Calculations with PBEsol in VASP 6.6.1 are used to find, among 14 crystals that contain silicon, a crystal whose density equals 4.432 g/cm³ to within 0.400 g/cm³. Only one candidate is calculated at a time.

The mean atomic mass of each candidate is already known and is listed in the following table.

```
candidate	structure	mean atomic mass (u)
Si2GeC	I2_12_12_1	35.2
PdPt5SiGe2	Amm2	139.5
Pt2SiPb	Pmc2_1	156.4
SiPb3	P-4m2	162.4
HfNi2Si2	I4/mmm	70.4
Ta2NbSi3Ge3	C2	84.1
AlFe6Si	R-3m	48.8
CaTiMn4Si4	C2/m	42.0
SrZnSi2O6	C2/c	30.5
Co2SiGe	P4/mmm	54.6
TiNiPt2Si4	Pm	76.1
V2Mn2SiGe	P4mm	52.1
Zr2NbSiO8	I-4	36.0
Zr3Hf2Ti3Si8	Pmm2	62.4
```

The choice of the next candidate was guided by earlier results for crystals that contain silicon, according to which the density mostly rises with the mean atomic mass.

1. A first calculation is performed for AlFe6Si and yields a density of 7.406 g/cm³.
2. A crystal with a lower mean atomic mass is required because the result lies above the target. SrZnSi2O6, with a mean atomic mass of 30.5 u, is calculated next and gives 4.347 g/cm³.

This is within the tolerance of the target, 4.432 g/cm³, and this crystal is therefore identified as the one sought. The search ended after two runs.